A density of 3.639 g/cm³, within 0.200 g/cm³, is sought among 10 crystals that contain tellurium. The density of each candidate is obtained separately from a PBE+D3(BJ) calculation in the unnamed plane-wave code. The candidates are listed below together with their known mean atomic mass.

| candidate | mean atomic mass (u) |
|---|---|
| BiSbTe3 (P2/m) | 142.7 |
| W2Mo2TeSe6S (P3m1) | 99.4 |
| W2Te3Se (P-6m2) | 138.2 |
| Al6Ga2Te2Se3S3 (P3m1) | 55.6 |
| PtTeS (P-6m2) | 118.2 |
| Ga9In3Te2SeS9 (P31m) | 66.4 |
| Ga12Te9SeS2 (P31m) | 88.7 |
| Ga12Te9Se2S (P31m) | 90.6 |
| Li2Ga2TeSe3 (P3m1) | 64.7 |
| Ga3InTeS3 (P3m1) | 68.5 |

Earlier results for crystals that contain tellurium show that those with a higher mean atomic mass mostly have a higher density, and this guides the choice of candidates.

The calculation for Ga12Te9SeS2, the first candidate, yields a density of 5.242 g/cm³. The value is too high, which points to a lower mean atomic mass. The next choice, Ga9In3Te2SeS9 at 66.4 u, yields 4.507 g/cm³. To bring the result down, a crystal with a lower mean atomic mass is needed, and Al6Ga2Te2Se3S3, with a mean atomic mass of 55.6 u, gives 3.743 g/cm³. The result lies within the allowed deviation from the target, and this crystal ends the search.